Screen of bismuth-doped crystals by substitution energy

This section looks for a crystal among 14 bismuth-doped crystals whose substitution energy is 9.258 eV, within 0.300 eV. Candidates are calculated one after another with r2SCAN in the unnamed code.

Earlier calculations give the change in volume per atom for every candidate, as listed here.

| candidate | crystal structure | defect | change in volume (%) |
|---|---|---|---|
| Ga2Se3 | Cc | Bi-doped, cell of 50 atoms | 1.12 |
| SiGe6 | R-3m | Bi-doped, cell of 42 atoms | 2.37 |
| Ta2SiGe | Imm2 | Bi-doped, cell of 32 atoms | 2.47 |
| Mg2InCuS4 | I-42m | Bi-doped, cell of 32 atoms | 2.90 |
| Zn5Be2Se3S4 | R3m | Bi-doped, cell of 42 atoms | 1.60 |
| Mg2ZnCdO4 | Pmm2 | Bi-doped, cell of 32 atoms | 5.71 |
| TaNbN2 | P-6m2 | Bi-doped, cell of 36 atoms | 2.57 |
| InP | zinc blende | Bi-doped, cell of 32 atoms | 1.91 |
| LaNiAuSn2 | Cmme | Bi-doped, cell of 30 atoms | 0.86 |
| LaAlO3 | R-3c | Bi-doped, cell of 40 atoms | 7.26 |
| ZnGeAs2 | I-42d | Bi-doped, cell of 32 atoms | 2.85 |
| Si5Ge3Sn6 | Cm | Bi-doped, cell of 28 atoms | 0.99 |
| In2SbAs | P3m1 | Bi-doped, cell of 36 atoms | 0.50 |
| Si4GeSn3 | P-43m | Bi-doped, cell of 32 atoms | 2.66 |

For bismuth-doped crystals, earlier results suggest that the substitution energy is mostly higher where the change in volume per atom is larger. Candidates are chosen with this in mind.

The first candidate is Bi-doped In2SbAs, and its substitution energy comes out as 0.437 eV. With the result too low, Bi-doped LaAlO3 follows, having a larger change in volume per atom of 7.26 %. It gives 9.334 eV. With this result, the search has found its crystal.